Using rev-vdW-DF2 in Quantum ESPRESSO, runs at several settings of biaxial strain in the (0001) plane are made until the mean nearest-neighbour distance of BN (P-6m2) lies within 0.002 Å of 1.461 Å. Results can be obtained for -1.6, -0.8, 0, +0.8 and +1.6 %, and for no other settings.

To begin, 0 % is tried, giving 1.450 Å. So far the result is too low, and stretching a crystal usually moves its atoms apart. This points to +1.6 % as the next setting. It gives 1.474 Å. From the last two runs, a linear estimate gives about +0.73 %. Of the settings available, +0.8 % is nearest: 1.462 Å. The search therefore ends here, after three runs, with a result close enough to 1.461 Å.